The electron affinity of C (R-3) as the thickness of a hydrogen-capped film with (10-11) faces is varied

In this exercise we ask at which thickness of a hydrogen-capped film with (10-11) faces the electron affinity of C (R-3) reaches 0.43 eV, within 0.01 eV. We answer the question with PBE calculations in SIESTA. The crystal structures used here had been relaxed beforehand with r2SCAN. You are limited to the settings 3.9, 7.1, 10.2 and 13.4 Å, and no runs can be made at values in between.

Our first run is at 13.4 Å, and it comes out at 0.34 eV. Run one took an extreme setting and fell short. Settings on one side are all that is left. Trying 7.1 Å gives 0.38 eV.

The direction was right, the distance too small. Going on to 3.9 Å, we get 0.43 eV. This meets the target of 0.43 eV within the tolerance, and the search is complete.